What pressure puts the lattice parameter b of FeAs2 (Pnnm) at 5.9476 Å? Within 0.0100 Å is good enough. We try settings one by one with rev-vdW-DF2 in CP2K. Runs are possible at 0, 5, 10 and 20 GPa. That's the full list.

The first run is at 0 GPa, and it gives 6.0126 Å. The last value was too high. We know pressure usually shortens the lattice parameters. That tells us the side to search. 10 GPa is next, and it gives 5.8965 Å. The straight line through the last two results reaches the target near 5.6 GPa. So next is 5 GPa, the closest we have. That gives 5.9503 Å. That does it. The value at 5 GPa is 5.9503 Å, within range of 5.9476 Å.